A value of the isotropic strain is sought for which Al2Pt (Fm-3m) has a volume per atom of 17.98 Å³, within 0.05 Å³. The volume per atom is calculated with PBEsol using the unnamed code. The available settings are restricted to -3, -2.5, -1.5, -0.5, 0, +0.5, +1, +1.5, +2 and +2.5 %.

A first calculation is made at 0 %, with the result 17.09 Å³. The current value being too low, the next setting is taken on the side indicated by the fact that a stretched lattice has more volume per atom. At +1.5 %, 17.87 Å³ is found.

The result moved toward the target without reaching it. Continuing to +2.5 % gives 18.40 Å³. Since the target falls between the values obtained at +1.5 % and +2.5 %, a run is made at +2 %, between them, giving 18.13 Å³. Between the neighbouring settings +1.5 % and +2 % no further setting is available, and the target of 17.98 Å³ falls between their results. Neither result is within the tolerance. The best approximation is 17.87 Å³, obtained at +1.5 %. By interpolation along a straight line, the target would be reached at about +1.71 %.